This section seeks, among 9 crystals that contain magnesium, one whose transverse speed of sound is 3.8 km/s within 0.1 km/s. Each candidate is calculated in turn with PET-OMat-S in UPET 0.3.1.

From earlier calculations, the mean nearest-neighbour distance is available for every candidate. These values appear in the table that follows.

| candidate | structure | mean nearest-neighbour distance (Å) |
|---|---|---|
| Sr2CaMgCu4Sb4 | C2/m | 2.791 |
| Mg4GaInAg2S8 | Amm2 | 2.429 |
| Mg6Sb3As | R-3m | 2.749 |
| Mg4TeSeS2 | P3m1 | 2.528 |
| MgSiN2 | P3m1 | 1.795 |
| LiMgCo12P8 | P-6m2 | 2.266 |
| MgGeAs2 | Pna2_1 | 2.502 |
| LiY2MgNi | Cmmm | 2.795 |
| Ca3Mg3N4 | P2/m | 2.141 |

As earlier results for crystals that contain magnesium show, those with a larger mean nearest-neighbour distance tend to have a lower transverse speed of sound, which serves as a guide in choosing candidates. First, Sr2CaMgCu4Sb4 is calculated, giving a transverse speed of sound of 2.1 km/s. Too low a result points to a smaller mean nearest-neighbour distance, and LiMgCo12P8, at 2.266 Å, is calculated next, yielding 3.9 km/s. The tolerance is satisfied, which identifies this crystal as the one the search was looking for.